**Worked example: searching crystals that contain gallium for a target mean nearest-neighbour distance**

Here is a search problem. Which of these 11 crystals that contain gallium has a mean nearest-neighbour distance of 2.2279 Å to within 0.0200 Å? We answer it with the unnamed code at the r2SCAN level, one candidate after another. The candidates and their known mean atomic mass are as follows.

```
candidate            mean atomic mass (u)
BaGaBO3F2 (P-62c)                      38
Ga2CuAgTe3Se (Cm)                      97
Ga3AuAs2Se2 (P-4m2)                    89
AlGa4P4N (R3m)                         44
GaCdCuS3 (Cc)                          57
AlGaSbAs (P3m1)                        73
Sr4Al3GaGe4 (P-6m2)                    66
Sc8Al2GaInN12 (P-1)                    32
Ta2GaC (P6_3/mmc)                     111
AlGaIn2P4 (Pm)                         56
Zn3Ga2Ag3 (Pmm2)                       82
```

Earlier results for crystals that contain gallium show that those with a higher mean atomic mass mostly have a larger mean nearest-neighbour distance. We use this to guide the choice. Our first calculation is for AlGaIn2P4, and it gives a mean nearest-neighbour distance of 2.4123 Å. That's above the target. Next is BaGaBO3F2, whose mean atomic mass is lower at 38 u, and it gives 1.7650 Å. Being below the target, the result points to a higher mean atomic mass. For AlGa4P4N (mean atomic mass 44 u), the calculation gave 2.2287 Å. This crystal fits the target, and the search is done.